At which strain along [010] under uniaxial stress does the volume per atom of In4As2PN (Pm) attain 24.237 Å³, within a tolerance of 0.020 Å³? This question is addressed by GFN1-xTB calculations in tblite. The set of settings at which runs were possible comprises -2.4, -1.2, 0, +1.2 and +2.4 % and no others.

A first calculation is made at 0 %, giving 24.349 Å³. The value obtained so far is too high. Since stretching a crystal usually gives it more volume, the next run used -2.4 %, which gave 24.124 Å³. A straight line through the last two runs reaches the target at approximately -1.2 %. The nearest available setting, -1.2 %, gives 24.240 Å³. The value thus meets the target of 24.237 Å³ within the stated tolerance, and the search ends here after three runs.